Our goal is to find, among 11 crystals that contain lithium, a crystal with a volume per atom of 8.633 Å³, to within 0.600 Å³. The volume per atom is calculated with PBEsol in Quantum ESPRESSO 7.5, one candidate at a time. For every candidate we already know the mean atomic mass, listed below.

| candidate | structure | mean atomic mass (u) |
|---|---|---|
| LiCuAu2Se2 | P-6m2 | 104 |
| LiAlO2 | P4/mmm | 16 |
| LiAl2HgPd4 | R-3m | 86 |
| LiFeNO4 | Pnma | 20 |
| Na6LiAgS4 | C2/m | 32 |
| BaLi4N2 | I4_1/amd | 28 |
| LiHg5O3F5 | R3m | 82 |
| LiAu2 | CdI2 type | 134 |
| Ba2LiRuO6 | Fm-3m | 48 |
| Li2CuGe | F-43m | 38 |
| LiI | zinc blende | 67 |

To choose the next candidate, we lean on earlier results for crystals that contain lithium, which show that those with a higher mean atomic mass mostly have a larger volume per atom.

First up is LiCuAu2Se2, with a volume per atom of 16.362 Å³.

Too high. LiI, whose mean atomic mass is 67 u, is lower in mean atomic mass and gives 31.705 Å³.

LiI doesn't follow the rule of thumb, since its result lies further from the target. So there is more to it than the mean atomic mass. Since the value exceeded the target, LiAlO2 was chosen for its lower mean atomic mass of 16 u. Its result was 7.472 Å³.

A straight line through the last two results puts the target at a mean atomic mass of about 18 u. Of the crystals left, LiFeNO4 comes closest with 20 u, and it gives 9.048 Å³.

This is the crystal we were looking for, so the search ends here.